Which strain along [100] under uniaxial stress gives Y2TaNbO8 (C2) a band gap of 3.640 eV, to within 0.004 eV? Runs with PBE in CP2K settle the question. The crystal structures were relaxed with PBEsol before these calculations. For this task, you pick your runs from -2.4, -1.2, 0, +1.2 and +2.4 % and from nothing else.

At 0 %, the first calculation yields 3.616 eV.
The result falls short of the target. A second run at +2.4 % shows the direction and gives 3.677 eV.
Drawing a straight line through the last two results puts the target near +0.9 %. The run at +1.2 %, the nearest setting, gives 3.638 eV.
The value is within the tolerance, and the search ends after three runs.

The table below lists every run described above, in the order in which they were made.

\begin{tabular}{lr}
\hline
strain (\%) & band gap (eV) \\
\hline
0 & 3.616 \\
2.4 & 3.677 \\
1.2 & 3.638 \\
\hline
\end{tabular}